Our question is this: which strain along [0001] under uniaxial stress brings the mean nearest-neighbour distance of Al5As2P3 (R3m) to 2.397 Å, to within 0.001 Å? To find out, we run calculations with PBE in VASP. The available settings are -1, 0, +1 and +2 %, and runs can only be done at these values.

The first run, at +1 %, gives 2.415 Å.

Our result is too high, so we need to move the setting. We know that stretching a crystal usually moves its atoms apart. That points us to -1 %, which gives 2.398 Å. That is close enough to the target of 2.397 Å, so the search stops here after two runs.